Among 15 crystals that contain tin, which one reaches a formation energy of −2.360 eV/atom, to within 0.100 eV/atom? Candidates are calculated one by one with PBEsol in VASP 6.6.1.

The mean nearest-neighbour distance of each candidate is known from earlier calculations and is listed below.

```
candidate	mean nearest-neighbour distance (Å)
Si9Sn (I-4m2)	2.383
SiSn2Pb (Cm)	2.678
Y2PtSnO6 (R-3)	2.132
MgIn2SnAs4 (P1)	2.607
Zn3SnO4 (P3m1)	2.008
Ti2GeSnO8 (Immm)	1.928
Ni3Cu2PdSn2 (Pn-3m)	2.598
ZnCdCu4Sn2S8 (P-42m)	2.318
BaCr2SnO6 (P4/mmm)	2.062
HfSiSn2O8 (Pm)	1.942
SrZrAg2Sn2 (R3m)	2.796
MgSn3 (P6_3/mmc)	3.238
MnSnAsN (P3m1)	2.076
CuSnO3 (R32)	2.032
ZrSi3SnC3 (P3m1)	2.017
```

Earlier results for crystals that contain tin show that those with a larger mean nearest-neighbour distance mostly have a higher formation energy. This guides the choice of the next candidate.

I start with ZnCdCu4Sn2S8, which gives −0.457 eV/atom. The result is above the target. I turn to a crystal with a smaller mean nearest-neighbour distance, Ti2GeSnO8 (1.928 Å), which gives −2.445 eV/atom. So this is the crystal that fits the target of −2.360 eV/atom. The search ends after two runs.